**Finding the share of Cd replaced by Mg that gives CdO (rock salt) the wanted heat capacity at 300 K**

For CdO (rock salt), the task is to tune the share of Cd replaced by Mg until the heat capacity at 300 K is 22.1 J/(K·mol of atoms) to within 0.2 J/(K·mol of atoms). The calculations were done with PET-OMAD-S in UPET. For reference, the setup only allows runs at 0, 50, 75 and 100 %.

I started at 100 % and got 19.0 J/(K·mol of atoms). Since the first run used an extreme setting and its value was too low, the search can only move one way from there. The next run, with 50 %, gave 22.2 J/(K·mol of atoms). Good enough, as it's inside the tolerance, and the search ends there. Interpolated between the runs, the setting for exactly 22.1 J/(K·mol of atoms) is about 51.6 %.